**Biaxial strain in the (010) plane required for a given density of Ga3InSb2As2 (Amm2)**

At which biaxial strain in the (010) plane does Ga3InSb2As2 (Amm2) attain a density of 5.267 g/cm³, within 0.020 g/cm³? The question was addressed by a series of r2SCAN calculations in GPAW. Runs can be carried out at 0, +1.5, +3 and +4.5 % and at no other settings.

The first setting tested was 0 %, giving 5.479 g/cm³. It is known that stretching a crystal usually lowers its density. Because the current value is too high, +1.5 % was chosen next, and it yielded 5.366 g/cm³. A linear estimate from the last two results places the target near +2.8 %. The closest available setting is +3 %, which gave 5.255 g/cm³. With this result inside the tolerance, the search was concluded after three runs.